The question was which of 9 crystals of three elements has a minimum direct gap of 1.577 eV, within 0.100 eV. The minimum direct gap had to be calculated with AM05 in SIESTA 5.4.2 for one candidate at a time. Before these calculations, the structures were relaxed with PBE.

Each candidate's mean atomic mass, known in advance, is given below:

| candidate | mean atomic mass (u) |
|---|---|
| Al4GaAs5 (I-4) | 55.2 |
| Ga3AlAs4 (Cm) | 67.0 |
| NbAlO4 (P-4m2) | 30.6 |
| Al2GaP3 (P3m1) | 36.1 |
| ZnCd2Te3 (P3m1) | 112.2 |
| Al3SbAs2 (Pm) | 58.8 |
| Al3GaO6 (R3) | 24.7 |
| YInN2 (P4/nmm) | 57.9 |
| Sr2ZrO4 (Pbam) | 47.2 |

To choose the next candidate, I relied on earlier results for crystals of three elements: those with a higher mean atomic mass mostly show a smaller minimum direct gap. I began with Ga3AlAs4, whose minimum direct gap came out as 0.506 eV. The result being too low, the next candidate was Sr2ZrO4, which has a lower mean atomic mass (47.2 u). It gave 3.514 eV. A linear estimate from the last two results gives a mean atomic mass of about 60.0 u. The closest remaining candidate is Al3SbAs2, with 58.8 u, which gave 0.958 eV. A straight line through the last two results puts the target at a mean atomic mass of about 56.0 u. Of the candidates left, Al4GaAs5 comes nearest, at 55.2 u, and it gave 1.542 eV. That result identifies the crystal I was looking for, and no further candidates were examined.